The aim is to find the biaxial strain in the (0001) plane at which MoSe2 (R3m) has a density of 7.45 g/cm³, to within 0.01 g/cm³. Calculations use LDA in Quantum ESPRESSO 7.5. Calculations can be done at -3, -2, -1 and 0 % only.

First run: 0 %, giving 7.27 g/cm³. The value so far is too low. Since stretching a crystal usually lowers its density, the next setting is −2 %. It gives 7.45 g/cm³. That is close enough to 7.45 g/cm³. No further runs are needed.